The pressure at which the density of In2B3N5 (Fmm2) reaches 4.984 g/cm³ within 0.007 g/cm³ is sought. It is determined by vdW-DF-cx calculations with SIESTA 5.4.2. Only 0, 0.5, 1 and 1.5 GPa are supported as settings for new runs.

The calculation at 0 GPa yields 4.883 g/cm³.

It is known that pressure raises the density. With the current value too low, 0.5 GPa was therefore chosen next, and 4.937 g/cm³ was obtained.

A linear estimate from the last two runs puts the target near 0.94 GPa. At 1 GPa, the closest setting available, 4.982 g/cm³ is obtained.

The target is met at 1 GPa with 4.982 g/cm³. In all, three runs were made.